# CsRbBrCl (P4mm): choice of share of Br replaced by I for a target density

For CsRbBrCl (P4mm), the share of Br replaced by I is varied until the density comes within 0.006 g/cm³ of 4.110 g/cm³. All runs use PBEsol in the unnamed plane-wave code. No setting other than 0, 33.3, 66.7 and 100 % is open for a run.

The search starts at 100 %. The result there is 4.224 g/cm³. The first run sat at the edge of the available settings. It came out too high. Settings on only one side are left to try. The run with 66.7 % gives 4.177 g/cm³. A linear estimate from the last two runs puts the target near 19 %. The run is made at 33.3 %, the closest available setting. The result is 4.139 g/cm³. A straight line through the last two runs reaches the target at about 8 %. The nearest available setting is 0 %. It gives 4.108 g/cm³. The search ends here, after four runs. The result is within the tolerance.